This page records a search for the biaxial strain in the (001) plane that brings the density of Fe2CoCu (P2/m) to 7.915 g/cm³ (tolerance 0.020 g/cm³), using PBE as implemented in GPAW. The available settings are limited to 0, +1.2, +2.4 and +3.6 %.

The value obtained at +2.4 %, the starting point, is 8.053 g/cm³.

The result up to this point is too high. Given that stretching a crystal usually lowers its density, the setting +3.6 % is taken next, and it gives 7.928 g/cm³.

This result is close enough to the target, within the stated tolerance, and the search ends at this point.